This section describes a search among 13 crystals that contain barium for a Young's modulus of 230 GPa (tolerance 6 GPa). Candidates were calculated sequentially with MACE-MPA-0 in MACE 0.3.16.

Earlier calculations provide the formation energy for every candidate. These values are collected in the following table.

```
candidate,structure,formation energy (eV/atom)
Ba4AlGa3Si4H4,P3m1,-0.4568
BaZrAl4Si3Ge,Pm,-0.2094
Ba2TiRuO6,Amm2,-2.5489
BaGaBO4,Pnma,-2.5548
BaZrAl4SiGe3,Pm,-0.2286
Ba2NbAlO6,P4/mmm,-2.9625
BaSrRu2O6,Amm2,-1.8192
BaSrTiRuO6,F-43m,-2.5896
Ba4CaSn5O15,P4/mmm,-2.3092
BaAu4P2,R-3m,-0.2326
Ba2HfPbO6,Fm-3m,-2.6881
Ba2TiSiO6,Fm-3m,-2.9559
BaRuO3,cubic perovskite,-1.8599
```

Earlier results for crystals that contain barium show that those with a higher formation energy mostly have a lower Young's modulus, and this trend was used to guide the choice of candidates.

The calculation for BaGaBO4, the first candidate, gives 108 GPa.

Since the result is too low, a candidate with a lower formation energy was selected, namely Ba2NbAlO6 (-2.9625 eV/atom), which gives 228 GPa.

The search thus ends with this crystal, whose value agrees with the target of 230 GPa within the tolerance.